**Share of Ge replaced by Si needed for a target lattice parameter a in Ge2N2O (Cmc2_1)**

Ge2N2O (Cmc2_1): vary share of Ge replaced by Si until the lattice parameter a is 9.3295 Å (tolerance 0.0200 Å). Calculated with PBE using CP2K. Runs are available only at 0, 25, 50, 75 and 100 %.

Start at 75 %. Result: 9.0877 Å. To see which way to go from a value that is too low, run at 100 %. It gives 8.9665 Å. From a linear fit to the last two runs, target near 25 %. Closest setting 25 % gives 9.3402 Å. That meets the tolerance. No further runs needed.